At which strain along [010] under uniaxial stress does the band gap of LaLuY2O6 (Pm) reach 4.481 eV, within 0.005 eV? Calculations with LAK in VASP 6.6.1 answer this. The structures used here are those relaxed with r2SCAN. Settings other than -3, -2, -1 and 0 % are not available.

The first run, at -2 %, gives 4.464 eV. Since the result is too low and the direction is not yet known, a second run at -1 % follows, giving 4.490 eV. No setting meets the tolerance. The target 4.481 eV lies between the results for -2 % and -1 %, but neither is close enough. The nearest is -1 %, with 4.490 eV. Linear interpolation reaches the target at about -1.3 %.